Looking for the pressure that gives TiC (rock salt) a volume per atom of 10.137 Å³ (within 0.020 Å³). Using PET-MAD-S 1.6 in UPET. The available settings are 0, 2.5, 5 and 10 GPa. Nothing in between can be run.

First calculation at 0 GPa gives 10.251 Å³. So far the value is too high. We know that pressure lowers the volume per atom. That points to 5 GPa, which gives 10.050 Å³. A line through the last two points hits the target near 2.8 GPa. Closest option is 2.5 GPa. Got 10.149 Å³. The result is within the tolerance. The search is finished after three runs.